## Searching among crystals that contain selenium for a given bulk modulus

Calculations with MACE-MPA-0+D3(BJ) in MACE are used to find which of 12 crystals that contain selenium reaches a bulk modulus of 52.7 GPa, within 1.0 GPa. We go through the candidates one by one.

Earlier calculations provide a useful starting point. The table lists the volume per atom of every candidate.

```
candidate           volume per atom (Å³)
Zn3Hg3Te5Se (P3m1)                  30.9
W2TeSe2S (Cm)                       21.2
MgSe (zinc blende)                  26.1
Hg4Te3Se (R3m)                      34.0
Mg2SnSe3 (Immm)                     22.5
Zr2SeS3 (P-3m1)                     22.8
Mo3Te2Se3S (Cm)                     21.5
In2SeS (P6_3mc)                     28.8
MgZnCd2Se4 (Pm)                     26.6
Sn3Se2S4 (P-1)                      23.2
Zr2Hf3Se7S3 (P3m1)                  23.5
BiSb3Te3Se3 (Cm)                    29.4
```

We can make use of earlier results for crystals that contain selenium. In those, the volume per atom and the bulk modulus mostly move in opposite directions, so a larger volume per atom points to a lower bulk modulus. First in line is Mg2SnSe3. The calculated bulk modulus is 61.3 GPa. We are above the target, so the next crystal should have a larger volume per atom. MgSe fits, with 26.1 Å³, and gives 52.6 GPa. That is close enough to 52.7 GPa, and the search ends with this crystal.